Setting the density of RbCu4Te3 (P4/mmm) through the biaxial strain in the (001) plane

Take RbCu4Te3 (P4/mmm). We change its biaxial strain in the (001) plane until the density is 6.48 g/cm³, within 0.01 g/cm³. The calculations are PBEsol, done in VASP. The catch is that runs exist for 0, +1.5, +3 and +4.5 % and for nothing in between.

The first run is at 0 %. It gives 6.52 g/cm³. The value came out too high. What we know is that stretching a crystal usually lowers its density. So +3 % is the sensible next step. It gives 6.43 g/cm³. A linear estimate from the last two points puts the target near +1.3 %. We run at +1.5 %, the closest available setting. That gives 6.48 g/cm³. This meets the target 6.48 g/cm³ within the tolerance. No more runs are needed.